Target for this series: a minimum direct gap of 3.48 eV for Li2TaNbO6 (R-3), within 0.01 eV, by adjusting the pressure. Calculations are done with r2SCAN in VASP. Structural relaxation was carried out separately, with PBE, before the present calculations. Calculations could be carried out only at the following settings: 0, 2, 4 and 8 GPa.

The initial run at 0 GPa returned 3.37 eV. Because the first run was made at the extreme setting and its result was too low, the search can proceed in one direction only. The run at 4 GPa followed and gave 3.42 eV. A linear estimate from the last two results places the target near 8.8 GPa. The run at 8 GPa, the closest setting available, gave 3.48 eV. This result falls within the accepted tolerance around the target of 3.48 eV. No further setting was tested.